### Tuning the mean nearest-neighbour distance of C (P6_3/mmc) by pressure

At which pressure does the mean nearest-neighbour distance of C (P6_3/mmc) come to 1.4214 Å, within 0.0004 Å? Calculations with optB88-vdW in VASP are used to answer this. No runs can be made at settings other than 0, 2, 4 and 8 GPa.

Starting at 0 GPa, the result is 1.4239 Å. The last result is too high. Given that pressure usually brings the atoms closer together, the search moves to 4 GPa. This setting yields 1.4192 Å. The linear estimate from the last two runs is about 2.1 GPa. The closest setting that can be run is 2 GPa, and it gives 1.4215 Å. This is within the tolerance, and the search ends here.